Finding the share of Ga replaced by Gd that gives Ga2O3 (R-3c) a chosen mean nearest-neighbour distance

This search uses MACE-MPA-0 in MACE 0.3.16 to find the share of Ga replaced by Gd at which Ga2O3 (R-3c) reaches a mean nearest-neighbour distance of 2.081 Å within 0.020 Å. The available settings are 0, 25, 50, 75 and 100 %. Any answer therefore has to be one of these values.

To start, we try 25 %, which gives 1.988 Å. That is lower than we want. One run alone does not show which way the setting should change, so a second run follows at 0 %, giving 1.949 Å. A linear estimate from the last two runs puts the target at roughly 85 %. The nearest setting available is 75 %, and the run there yields 2.124 Å. From a linear estimate based on the last two runs, about 57 % should reach the target. The closest setting available is 50 %, giving 2.033 Å. Neither 50 % nor 75 % gives a result within the tolerance, although the target of 2.081 Å lies between them and they are neighbours among the available settings. We therefore take 75 % as the closest, with 2.124 Å. If the result changed linearly between the two, the target would be reached at about 63 %.